Calculations with PBE in VASP are used, one candidate at a time, to find which of 14 films that contain oxygen reaches an ionisation energy of 7.72 eV, allowing 0.10 eV.

Values of the mean nearest-neighbour distance from earlier calculations are available for all candidates and are shown below.

```
candidate       crystal structure    film  mean nearest-neighbour distance (Å)
ScNbO4(001)                I4_1/a  10.6 Å                                 1.92
Zn2CdO3(11-20)               P3m1  10.1 Å                                 1.99
SiO2(110)                  rutile   9.0 Å                                 1.75
Ga2O3(10-11)                 R-3c   6.3 Å                                 1.89
NbAlO4(100)                  C2/m   5.8 Å                                 1.85
LiTaO3(0001)                  R-3   9.7 Å                                 1.95
HfVO4(010)                     Pc   4.9 Å                                 1.88
SnSiO4(100)                  P2_1  13.9 Å                                 1.69
SiGeO4(100)                  Cmmm  15.3 Å                                 1.80
Mg2SO(110)                 P4/mmm  19.4 Å                                 2.24
ScGaO3(11-20)                 R-3  10.4 Å                                 1.96
Na4IrO4(001)                 I4/m   4.8 Å                                 2.09
Al2CO(11-20)                P-6m2   8.7 Å                                 1.95
MgZnO2(010)                Pmc2_1  17.0 Å                                 1.96
```

For films that contain oxygen, earlier calculations indicate that where the mean nearest-neighbour distance is larger, the ionisation energy is mostly lower. This trend steers the search.

The crystal Ga2O3(10-11) comes first, and its ionisation energy turns out to be 7.60 eV.

To bring the result up, a crystal with a smaller mean nearest-neighbour distance is needed, and HfVO4(010), with a mean nearest-neighbour distance of 1.88 Å, gives 5.26 eV.

The rule of thumb fails for HfVO4(010), whose result lies further from the target than before. Evidently the mean nearest-neighbour distance is not the only factor, and the search proceeds. Since the result lies below the target, the next candidate should have a smaller mean nearest-neighbour distance. The crystal SnSiO4(100), with 1.69 Å, gives 8.08 eV.

A straight line through the last two results puts the target at a mean nearest-neighbour distance of about 1.71 Å. Of the candidates left, SiO2(110) comes nearest, at 1.75 Å, and gives 7.73 eV.

This result lies within the tolerance, and the crystal is the one sought.